The aim is to find which of 9 crystals of three elements has a volume per atom of 12.495 Å³, to within 0.700 Å³. The volume per atom is calculated for one candidate at a time with AM05 in VASP 6.6.1.

The mean atomic mass is already known for every candidate and is listed below.

```
candidate,mean atomic mass (u)
TiGeO4 (I-4m2),30.75
Nb2GaC (P6_3/mmc),66.89
ScAl3N4 (P-43m),22.74
Mg2SeS (P-4m2),39.91
ZrHf3Se8 (P-42m),104.87
BaTaO3 (cubic perovskite),73.26
Rb2NiTe2 (Immm),96.97
Cs2PtC2 (P-3m1),96.98
TiTaMo (P3m1),108.26
```

The choice is guided by earlier results for crystals of three elements, in which a higher mean atomic mass usually accompanies a larger volume per atom.

1. The first candidate is Cs2PtC2, whose volume per atom comes out at 29.058 Å³.
2. This is too high, so a crystal with a lower mean atomic mass comes next: TiGeO4, whose mean atomic mass is 30.75 u. It gives 11.212 Å³.
3. Drawing a straight line through the two latest results gives a mean atomic mass of about 35.51 u. Mg2SeS, with 39.91 u, is the nearest of those remaining and gives 24.513 Å³.

On the basis of the search rule and the values obtained, the required mean atomic mass lies between 30.75 u and 39.91 u. None of the candidates not yet calculated has a mean atomic mass in this interval, and the search therefore stops here. The nearest value obtained was 11.212 Å³, for TiGeO4.